At which strain along [001] under uniaxial stress does the volume per atom of TiPt2SnS8 (C2/m) reach 20.97 Å³, within 0.01 Å³? We answer this with r2SCAN calculations in VASP. Only the settings -0.8, 0, +0.8 and +1.6 % can be computed, and the search is restricted to them.

We start at 0 % and obtain 21.07 Å³. The current result is too high, and stretching a crystal usually gives it more volume. The search accordingly continues with −0.8 % and obtains 20.97 Å³. This is within the tolerance, so the search stops here.